I searched 11 crystals of the NiAs type for one with a mean nearest-neighbour distance of 3.10 Å, allowing 0.04 Å either way. The mean nearest-neighbour distance of each candidate came from a separate PET-MAD-S 1.6 calculation in UPET. Before starting, we already had the mean atomic mass for all candidates, given in the following table.

| candidate | mean atomic mass (u) |
|---|---|
| WN | 99 |
| RhTe | 115 |
| TiN | 31 |
| InBi | 162 |
| InSn | 117 |
| ZnAu | 131 |
| LaBi | 174 |
| MgBi | 117 |
| NbN | 53 |
| VN | 32 |
| MgAu | 111 |

A helpful pattern from earlier work on crystals of the NiAs type is that those with a higher mean atomic mass mostly have a larger mean nearest-neighbour distance. We can use that to decide which candidate to try.

Starting with InBi, the calculated mean nearest-neighbour distance is 3.15 Å.

Too high, so the next choice is a crystal whose mean atomic mass is lower. That is InSn, at 117 u, and it comes out at 3.08 Å.

That is close enough to 3.10 Å, so the search stops with this crystal.